# Tuning the volume per atom of SiC (R3m) by biaxial strain in the (0001) plane

The target is a volume per atom of 10.720 Å³ for SiC (R3m), with a tolerance of 0.040 Å³. The setting varied is the biaxial strain in the (0001) plane. Each run uses PBEsol in the unnamed code. Only the settings -2, -1, 0, +1 and +2 % were available for the runs.

At 0 %, the calculation yields 10.335 Å³. The result so far is too low. It is known that stretching a crystal usually gives it more volume. The next run therefore uses +1 %. It gives 10.521 Å³. The last two runs suggest, on a straight line, a setting of about +2.1 %. The closest available choice is +2 %, which gives 10.708 Å³. This is close enough to the target value of 10.720 Å³. The search therefore ends.